# A search of crystals of space group R-3 for a given density

This experiment searches 8 crystals of space group R-3 for a density of 5.9 g/cm³, allowing 0.1 g/cm³ either way. Each candidate is calculated separately with PBE, using VASP.

The following table lists the candidates with their mean atomic mass, which is known beforehand.

| candidate | mean atomic mass (u) |
|---|---|
| Ti8O13 | 28 |
| CrSnF6 | 36 |
| La2ScTiO6 | 47 |
| CuHgC2O6 | 38 |
| CsSbF6 | 46 |
| Hf8O13 | 78 |
| Ba2TaBiS6 | 86 |
| Zr8O13 | 45 |

For crystals of space group R-3, earlier results suggest that the mean atomic mass and the density mostly rise together. Candidates with a higher mean atomic mass are therefore expected to have a higher density.

Starting with CsSbF6, the calculated density is 3.8 g/cm³.

The value is too low, so the search turns to a higher mean atomic mass: Hf8O13, at 78 u, gives 9.1 g/cm³.

Since the value is too high, the next crystal should have a lower mean atomic mass. The choice is La2ScTiO6, at 47 u, and it yields 5.9 g/cm³.

This meets the target: La2ScTiO6 gives 5.9 g/cm³. In all, three runs were needed.